# Finding the strain along [0001] under uniaxial stress that gives NiTeSe (P3m1) a chosen volume per atom

We want to know at which strain along [0001] under uniaxial stress the volume per atom of NiTeSe (P3m1) reaches 19.402 Å³, within 0.020 Å³. We answer this with PBEsol calculations in GPAW. Runs are available at -1, 0, +1 and +2 % and at no other settings.

The search opens with a run at 0 %, which gives 19.280 Å³. The value obtained so far is too low. Since stretching a crystal usually gives it more volume, the next run uses +2 %, which gives 19.526 Å³.

At +1 %, the available setting closest to the linear estimate of +1.0 % from the last two runs, the result is 19.400 Å³. This is within the tolerance, so the search is complete.